Matching a wanted volume per atom among crystals that contain titanium

My aim was a crystal with a volume per atom of 10.5 Å³, within 0.3 Å³, chosen from 15 crystals that contain titanium. I calculated each candidate's volume per atom in turn with PET-OMat-S in UPET 0.3.1.

The mean atomic mass is already known for all candidates, as listed here:

\begin{tabular}{lrr}
\hline
candidate & structure & mean atomic mass (u) \\
\hline
Ti3Pt & Pm-3n & 84.67 \\
HfTi2VO8 & P2/m & 37.76 \\
Ti3CN2 & P2\_1/m & 30.60 \\
TiNb2CN2 & P-6m2 & 45.62 \\
TiNb4Ru5 & P4/mmm & 92.48 \\
HfTiN & Cmmm & 80.12 \\
TiNbCN & P4/mmm & 41.70 \\
Ti4CoIr3Sb4 & P-43m & 109.51 \\
LaTiO3 & Pnma & 46.95 \\
ZrTi3Si4 & Pm & 43.40 \\
Ti2Pt2SiGe & P-4m2 & 97.77 \\
TiAl3 & Pmmm & 32.20 \\
SmTi2AlN & P4/mmm & 57.42 \\
ZrTi2 & I4/mmm & 62.32 \\
Hf3TiNb2N6 & P-3m1 & 71.10 \\
\hline
\end{tabular}

Among crystals that contain titanium, earlier results suggest that a higher mean atomic mass mostly goes with a larger volume per atom. That gave me a way to choose.

First up is Ti3Pt, with a volume per atom of 16.0 Å³. The value is too high, so the next candidate has a lower mean atomic mass: TiNbCN, at 41.70 u, giving 10.6 Å³. With this, the search is over: this crystal is the one I was after.